The question is which of 16 films that contain oxygen has an ionisation energy of 7.124 eV, within 0.200 eV. I calculated the ionisation energy with vdW-DF-cx in SIESTA, one candidate at a time.

The table below lists the mean nearest-neighbour distance of each candidate, as known from earlier calculations.

| candidate | crystal structure | film | mean nearest-neighbour distance (Å) |
|---|---|---|---|
| SnO2(001) | rutile | 8.0 Å | 2.044 |
| Ba2SnO4(001) | I4/mmm | 19.9 Å | 2.262 |
| Sr2ZnCu2S2O2(100) | I4/mmm | 7.9 Å | 2.250 |
| KCaCO3F(11-20) | P-6m2 | 7.7 Å | 1.783 |
| ZnWO4(010) | P2/c | 11.6 Å | 1.873 |
| ZnO(001) | rock salt | 14.9 Å | 2.130 |
| HfO2(100) | P4_2/nmc | 3.6 Å | 1.987 |
| GeO2(100) | P4_32_12 | 7.5 Å | 1.774 |
| MgO(001) | rock salt | 12.6 Å | 2.126 |
| Al2CuAgO4(11-20) | P-6m2 | 5.8 Å | 1.860 |
| InCuO2(11-20) | R3m | 7.0 Å | 1.984 |
| TiSiO4(010) | Cmmm | 15.7 Å | 1.828 |
| Li2O(311) | antifluorite | 12.6 Å | 1.917 |
| Ta2O5(010) | Cmmm | 6.5 Å | 1.930 |
| TiO2(100) | C2/m | 17.6 Å | 1.852 |
| ZrO2(010) | P2_1/c | 7.9 Å | 2.026 |

Among films that contain oxygen, the earlier data show mean nearest-neighbour distance and ionisation energy mostly moving in opposite directions: a larger mean nearest-neighbour distance usually means a lower ionisation energy. The choice of candidates follows that.

TiSiO4(010) comes first, at 7.513 eV. That's above the target. Next is ZnWO4(010), whose mean nearest-neighbour distance is larger at 1.873 Å, and it gives 7.236 eV. This one meets the target of 7.124 eV, so the search ends here after two runs.